Sought is the strain along [001] under uniaxial stress at which BaCdAsF (P4/nmm) has a minimum direct gap of 0.94 eV (within 0.01 eV). Calculations with PBEsol in VASP are used for this. No settings other than 0, +1, +2 and +3 % are accessible for the runs.

A starting run at +2 % yields 0.98 eV. The value is too high. Since the direction is not yet known, +3 % is tried next, and 1.02 eV is obtained. From a straight line through the last two results, the target is expected near +1.0 %. The run is made at +1 % and gives 0.94 eV. Since the tolerance is satisfied, the search stops at this point, after three runs.